## Finding the biaxial strain in the (001) plane at which NbW2Mo2 (Cm) reaches the wanted density

My goal was a density of 13.09 g/cm³ for NbW2Mo2 (Cm), within 0.03 g/cm³, by adjusting the biaxial strain in the (001) plane. I did the calculations in VASP 6.6.1 at the PBE level. The settings available to me are 0, +1.2, +2.4 and +3.6 %, and nothing in between.

At +3.6 %, the first result was 12.73 g/cm³. The value so far was too low. Since stretching a crystal usually lowers its density, I knew which side to go to, and the next run at +1.2 % gave 13.10 g/cm³. That falls within the tolerance, so I did not need further runs. It took two runs in all. From an interpolation between the runs, I'd put the point of exactly 13.09 g/cm³ at roughly +1.26 %.